**Looking among crystals of space group Cmc2_1 for one with a given maximum zone-centre phonon frequency without LO shift**

Which of these 9 crystals of space group Cmc2_1 has a maximum zone-centre phonon frequency without LO shift of 189.5 cm⁻¹, give or take 30.0 cm⁻¹? One candidate at a time, PBEsol calculations in the unnamed code answer that. Here is the bulk modulus for each candidate, taken from earlier calculations:

```
candidate  bulk modulus (GPa)
Al3As2P                  77.0
Ag2GeTe3                 47.5
Ag2SiTe3                 49.5
SrZnF4                   70.5
InB2N3                  263.4
CdHg2SeS2                56.9
Ag2SnTe3                 44.4
MgZrTiO5                157.4
Si2N2O                  124.9
```

Going by earlier results for crystals of space group Cmc2_1, those with a higher bulk modulus mostly have a higher maximum zone-centre phonon frequency without LO shift. This guides which one to try. A first run on SrZnF4 yields 467.2 cm⁻¹. Since the result is above the target, I picked Ag2SnTe3, with a lower bulk modulus of 44.4 GPa, and got 188.3 cm⁻¹. This crystal matches 189.5 cm⁻¹ within tolerance, which ends the search.